We look for the strain along [11-20] under uniaxial stress at which HfNbN2 (P-6m2) has a volume per atom of 11.01 Å³, within 0.01 Å³, and run PBEsol calculations in the unnamed plane-wave code to find it. Only -1, 0, +1 and +2 % are available as settings for the runs.

We begin with 0 %, which gives 10.90 Å³. The current value is too low. Physics tells us that stretching a crystal usually gives it more volume. On that basis we pick +2 % next and get 11.01 Å³. The result falls within the tolerance, and we stop after two runs.